We sought to identify which of 17 crystals of space group C2/m has a Young's modulus of 106.82 GPa, to within 10.00 GPa, by calculating the Young's modulus of one candidate at a time with SevenNet-0 in SevenNet. Earlier calculations provide the volume per atom of each candidate. These are collected in the following table.

| candidate | volume per atom (Å³) |
|---|---|
| Cr5W2 | 13.1 |
| ZrHf5N6 | 11.8 |
| Si2GeSnO8 | 9.5 |
| Cd2Pb3Te2Se3 | 29.6 |
| Lu2AlGaO6 | 11.2 |
| LaLuCu2O4 | 16.4 |
| Ge2OF5 | 12.1 |
| Ti5SnC6 | 10.8 |
| Co3Pd2 | 13.0 |
| YScN2 | 13.2 |
| Li2AlGaO4 | 8.7 |
| Sc6AlN7 | 11.0 |
| Sc6InBiN8 | 12.2 |
| Hf2Te2SeS | 28.0 |
| CuAu3Sn4 | 22.7 |
| Sr4IrSbO8 | 15.0 |
| ZrTaSi4 | 15.9 |

For crystals of space group C2/m, previous calculations indicate that those with a larger volume per atom mostly have a lower Young's modulus, and the next candidate was chosen on this basis. The initial candidate was ZrHf5N6, whose Young's modulus came out at 250.81 GPa. To lower the value, a candidate with a larger volume per atom was selected. CuAu3Sn4, with 22.7 Å³, gave 27.56 GPa. Linear estimation from the two most recent results points to a volume per atom of about 18.8 Å³. Among the remaining crystals, LaLuCu2O4, with 16.4 Å³, is closest and gave 68.68 GPa. To raise the value, a candidate with a smaller volume per atom was selected. Sr4IrSbO8, with 15.0 Å³, gave 107.56 GPa. As the value lies within the tolerance, this is the crystal sought, found after four runs.